There are 13 crystals of the CsCl type to choose from. We want one whose Young's modulus is 119.95 GPa, to within 9.00 GPa. The Young's modulus is calculated for each candidate in turn, with the unnamed code at the PBE level.

The table below shows the mean nearest-neighbour distance for each candidate. These values come from earlier calculations.

| candidate | mean nearest-neighbour distance (Å) |
|---|---|
| ScPt | 2.8593 |
| ScAg | 2.9766 |
| CaAg | 3.2196 |
| AlRu | 2.6013 |
| YRh | 2.9725 |
| TaCo | 2.6672 |
| AlIr | 2.6118 |
| ZrRu | 2.8316 |
| ScAl | 2.9277 |
| BaSr | 4.2463 |
| LaZn | 3.2599 |
| MnCo | 2.4708 |
| SrHg | 3.4737 |

The choice is guided by earlier results for crystals of the CsCl type. They show that a larger mean nearest-neighbour distance mostly comes with a lower Young's modulus. For TaCo, the first candidate, we get 205.17 GPa. The result is above the target. The next candidate should have a larger mean nearest-neighbour distance. We take CaAg, whose mean nearest-neighbour distance is 3.2196 Å, and get 42.72 GPa. A linear estimate from the last two points suggests a mean nearest-neighbour distance near 2.9570 Å. The closest remaining crystal is YRh, at 2.9725 Å. The result is 95.49 GPa. The last two results suggest, by a straight line, a mean nearest-neighbour distance of about 2.8580 Å. Among those left, ScPt is nearest with 2.8593 Å. It yields 114.07 GPa. This crystal meets the target of 119.95 GPa within the tolerance. We stop here, after four runs.